## How the density of Hf2SiGeO8 (I-4) depends on strain along [100] under uniaxial stress: status of the search

The aim of this search is the strain along [100] under uniaxial stress that brings the density of Hf2SiGeO8 (I-4) to 7.990 g/cm³ within 0.009 g/cm³. All runs use MACE-MPA-0 in MACE. I have set up calculations at -3, -1.5, 0, +1.5 and +3 % only. Settings between these values are not possible.

I started at 0 %, which gives 7.905 g/cm³.

The value so far was too low. Since stretching a crystal usually lowers its density, I moved to -1.5 %, on the side this points to, and obtained 7.948 g/cm³.

The linear estimate from the last two runs is about -3.0 %. At -3 %, the nearest setting I can use, the result is 7.989 g/cm³.

With that, the target of 7.990 g/cm³ is met within the tolerance, after three runs in total.